The aim was to find the biaxial strain in the (111) plane that brings the maximum atomic spin moment of MnGaNi2 (Heusler) to 3.201 μB, within a tolerance of 0.007 μB, on the basis of PBEsol calculations carried out in the unnamed code. Runs can be carried out only at 0, +1.5, +3 and +4.5 %, with no intermediate settings.

At 0 %, the initial run returns 3.183 μB.
With the first run placed at one end of the range of settings and its result too low, all remaining candidates lie on a single side. Among them, +3 % comes next, and it gives 3.256 μB.
Since the target falls between the values at 0 % and +3 %, we chose +1.5 %, which lies in between, and obtained 3.218 μB.
The target of 3.201 μB lies between the results for the neighbouring settings 0 % and +1.5 %, but neither result is within the tolerance. The closer of the two is +1.5 %, with 3.218 μB, and a straight line between the two results reaches the target at about +0.8 %.